Locating the pressure at which Al10WMo (P312) attains a given lattice parameter c

At which pressure does the lattice parameter c of Al10WMo (P312) come to 8.7930 Å, within 0.0100 Å? This was determined from PET-OMat-S calculations performed in UPET. Runs are available at 0, 4, 8, 12 and 16 GPa and at no other settings.

An initial calculation at 0 GPa returned 8.9125 Å. It is known that pressure usually shortens the lattice parameters. With the current value too high, the search moved to 8 GPa, where the result was 8.7860 Å. The search therefore converged at 8 GPa, with 8.7860 Å, after two runs. An interpolation between the runs indicates that 8.7930 Å itself would be obtained at roughly 7.56 GPa.